Using r2SCAN+D3(BJ) in the unnamed code, the mean nearest-neighbour distance of 13 crystals of two elements is calculated one candidate at a time until one lies within 0.050 Å of 1.344 Å. The table below gives the known mean atomic mass of every candidate.

```
candidate,mean atomic mass (u)
CdSe (zinc blende),95.7
In2O3 (Cmc2_1),55.5
V2Se (P4/nmm),60.3
BiI (zinc blende),167.9
Hf4N3 (I4/mmm),108.0
PbF4 (I4/mmm),56.6
HfCd (P4/nmm),145.4
GeO2 (P6_3/mmc),34.9
HfO2 (I4_1/amd),70.2
Te2C (Pa-3),89.1
V2O5 (P2_1/m),26.0
Sc2Se3 (C2/m),65.4
CO2 (P4_12_12),14.7
```

Since earlier results for crystals of two elements mostly pair a higher mean atomic mass with a larger mean nearest-neighbour distance, the candidates are chosen accordingly.

Starting with In2O3, the result is 2.109 Å. This is too high, so a crystal with a lower mean atomic mass is next: CO2, with a mean atomic mass of 14.7 u. It gives 1.367 Å. The crystal matches the target value 1.344 Å within the tolerance, which ends the search.